In-plane stress of AlInCu2O4 (C2/m) as a function of biaxial strain in the (010) plane

Goal: find the biaxial strain in the (010) plane at which AlInCu2O4 (C2/m) has an in-plane stress of -3.5 GPa, within 0.3 GPa. We use PET-OMat-S calculations in UPET 0.3.1. Values are available at -1, -0.5, +0.5 and +1 %. Other settings have no entries.

We start at +1 %. This gives 3.1 GPa.

Because more stretching needs more tensile stress, a value that is too high calls for a move to +0.5 %. The run with +0.5 % gives 1.5 GPa.

Drawing a straight line through the last two results puts the target near -1.06 %. The closest setting we can use is -1 %. The result is -3.4 GPa.

This matches the target of -3.5 GPa within the tolerance. The search stops after three runs.